# The mean nearest-neighbour distance across crystals of space group P3m1 and the search for a desired value

Which of 10 crystals of space group P3m1 attains a mean nearest-neighbour distance of 2.2365 Å, within a tolerance of 0.0300 Å? Candidates are calculated in turn, at the PET-OMAD-S level in UPET. For each candidate, the mean atomic mass is available beforehand, as shown below.

| candidate | mean atomic mass (u) |
|---|---|
| Ga3In2AsN6 | 49.8 |
| Al2InAsP2 | 50.9 |
| B2AsN | 27.6 |
| Hf2TiNb3N6 | 64.0 |
| Zn2HgTeS2 | 87.2 |
| Al2Ga3InN6 | 38.5 |
| ZnCd3Sn2Se5S | 88.9 |
| WMoTeO9 | 45.9 |
| SrZn2SbAs | 83.0 |
| AlGa7N8 | 39.2 |

Which candidate to try is decided with reference to crystals of space group P3m1, for which earlier work shows that a higher mean atomic mass is mostly accompanied by a larger mean nearest-neighbour distance.

We begin with B2AsN, which gives 1.7153 Å.

Being too low, the result points towards a higher mean atomic mass. The choice falls on Hf2TiNb3N6 (64.0 u), which gives 2.1795 Å.

The value lies below the target, and SrZn2SbAs, whose mean atomic mass of 83.0 u is higher, is tried next. The result is 2.7025 Å.

With three runs completed, the search has to be left unresolved. Its guiding rule and the results to date would place the mean atomic mass of the wanted crystal between 64.0 u and 83.0 u, a window that none of the candidates not yet tried occupies. The nearest approach was Hf2TiNb3N6's 2.1795 Å.